Suppose we need a formation energy of -0.917 eV/atom, within 0.050 eV/atom, and have 11 crystals that contain titanium to choose from. Using PET-OMat-S in UPET, we calculate the formation energy of one candidate after another.

Earlier calculations give the mean nearest-neighbour distance of each candidate:

```
candidate,mean nearest-neighbour distance (Å)
TiZn2Pd (P4/mmm),2.670
TiPdGe2 (Pmn2_1),2.592
ZrTiSi2Ge2 (P2),2.627
Ti8Mn4Be3Os (Pm-3m),2.579
ZrHfTiN3 (Imm2),2.211
Hf3Ti2Ge3 (P6_3/mcm),2.711
Ti3P2S3 (P-62m),2.443
Hf2Ti2VSi3 (Pm),2.555
ZrTi2CN2 (I4mm),2.122
TiNbSi2 (Immm),2.591
TiNb2CN2 (I4/mmm),2.139
```

For crystals that contain titanium, earlier results suggest that the formation energy is mostly higher when the mean nearest-neighbour distance is larger. We let this guide the search.

The first candidate is TiNbSi2, with a formation energy of -0.452 eV/atom.

This lies above the target. A crystal with a smaller mean nearest-neighbour distance comes next, namely Hf2Ti2VSi3 (2.555 Å), and the result is -0.503 eV/atom.

The last two results give a linear estimate of about 2.263 Å for the mean nearest-neighbour distance. Of the remaining crystals, ZrHfTiN3, at 2.211 Å, is nearest, and it gives -1.778 eV/atom.

A straight line through the last two results puts the target at a mean nearest-neighbour distance of about 2.443 Å. Of the crystals left, Ti3P2S3 (2.443 Å) comes nearest, and it gives -0.883 eV/atom.

That matches -0.917 eV/atom closely enough, and we have found our crystal.